## Searching crystals of space group Imm2 for a target shear modulus

The question here is which of 11 crystals of space group Imm2 has a shear modulus of 33.65 GPa, within 4.00 GPa, with the shear modulus calculated for one candidate at a time at the r2SCAN level in the unnamed code.

Earlier calculations provide the volume per atom for every candidate, as summarised below.

```
candidate       volume per atom (Å³)
TaNbP2                         15.85
Sr2Ca2Sb2O                     28.37
TaNbN2                         10.83
ZrAu7Pt                        17.71
ScAu7Pt                        17.42
TaNbBi2                        22.93
AlInBSb3                       27.18
AlGaBSb3                       25.26
Al2GaAsP2                      21.23
YSc2In2N5                      12.57
NaLi2Lu3Rh3Sb3                 17.92
```

Earlier results for crystals of space group Imm2 show that those with a larger volume per atom mostly have a lower shear modulus, and this trend guided the choice of candidates. The first calculation, for TaNbBi2, returns 42.94 GPa. The value lies above the target, which points to a candidate whose volume per atom is larger. For AlGaBSb3, with 25.26 Å³, the result is 41.30 GPa. Too high a result leads next to AlInBSb3, whose volume per atom of 27.18 Å³ is larger, and the calculation gives 32.93 GPa. This crystal is therefore the one that was sought, and the search ended there.